For BaSrTiPbO6 (Pmm2), I searched for the biaxial strain in the (001) plane that brings the minimum direct gap to 2.731 eV ± 0.020 eV. All runs used HSEsol in the unnamed plane-wave code. I took the structures from an earlier relaxation at the r2SCAN level. I can only run calculations at the following settings: 0, +0.8, +1.6 and +2.4 %.

The first run, at 0 %, gave 3.153 eV. I started at the end of the available range and got a value that was too high. That leaves only the settings on one side, and I continued with +1.6 %, which gave 2.871 eV. A straight line through the last two runs reaches the target at about +2.39 %. The nearest available setting is +2.4 %, which gave 2.733 eV. At +2.4 % I obtained 2.733 eV, which meets the target. In total I needed three runs.